# Search over pressure for the target maximum atomic spin moment of BaSrRu2O6 (Imm2)

At which pressure does the maximum atomic spin moment of BaSrRu2O6 (Imm2) come to 0.892 μB, within 0.009 μB? Calculations with PBEsol in Quantum ESPRESSO answer this. The set of permitted settings is 0, 5, 10 and 20 GPa. Runs outside this set are not possible.

At 0 GPa, the first result is 0.919 μB.

Result of the first run, made at an extreme setting: too high. This leaves settings on one side only. 5 GPa is run next and gives 0.873 μB.

The results for the adjacent settings 0 GPa and 5 GPa enclose 0.892 μB, yet each lies outside the tolerance. The closest result belongs to 5 GPa and amounts to 0.873 μB. Joining the two results by a straight line gives an estimate of about 2.9 GPa for the target.